Among 15 crystals that contain copper, we seek one with a minimum direct gap of 1.38 eV within 0.10 eV. The calculations use PBE+D3 as implemented in Quantum ESPRESSO 7.5, one candidate at a time. We used structures relaxed previously with PBEsol.

Each candidate is listed with its known mean atomic mass.

| candidate | structure | mean atomic mass (u) |
|---|---|---|
| CsCuSe2 | Cmcm | 89 |
| Li2TlCuO2 | I4mm | 52 |
| NaLi2CuO2 | I4mm | 22 |
| GaCuTeSe | Cc | 85 |
| AlCuCl4 | P-42c | 39 |
| AlInCu2O4 | P-3m1 | 42 |
| CsCuO2 | Cmcm | 57 |
| K3Na3Cu6As4 | Cm | 54 |
| KLi2CuO2 | I4mm | 25 |
| RbLi2CuO2 | I4mm | 32 |
| CuCl | zinc blende | 49 |
| ZnCu2SiTe4 | I-4 | 91 |
| CsLi2CuO2 | I4/mmm | 40 |
| ZnCu2SiSe4 | I-4 | 67 |
| Cu3BiS3 | R-3 | 71 |

The choice of candidates follows a trend in earlier results for crystals that contain copper. There, a higher mean atomic mass mostly comes with a smaller minimum direct gap.

ZnCu2SiSe4 is calculated first. The result is 0.69 eV.

Since the value is below the target, we try Li2TlCuO2, with a lower mean atomic mass of 52 u. This gives 0.94 eV.

A linear estimate from the last two results suggests a mean atomic mass near 26 u. The closest remaining candidate is KLi2CuO2, with 25 u. Its result is 3.16 eV.

We draw a straight line through the last two results. It places the target near a mean atomic mass of 47 u. The nearest remaining candidate, CuCl at 49 u, gives 0.63 eV.

A straight line through the last two results puts the target at a mean atomic mass of about 42 u. Among the remaining candidates, AlInCu2O4 comes nearest, at 42 u. It gives 1.41 eV.

This lies within the tolerance, so this crystal is the one looked for.